At what pressure does AlB2N3 (P6_3/mmc) have a minimum direct gap of 4.36 eV, to within 0.03 eV? I find out with calculations in GPAW 26.7.0, using PBE0@PBE. Before these calculations I relaxed the crystal structures with a different method, PBE+D3(BJ). For this question I am restricted to runs at 0, 1.5, 3 and 6 GPa.

Beginning with 0 GPa, I get 4.60 eV.
The first run used a setting at one end of the available range, and its result was too high. Only the settings on one side of it are left, so I run 1.5 GPa next. It gives 4.36 eV.
This result lies close enough to 4.36 eV, and the search ends after two runs.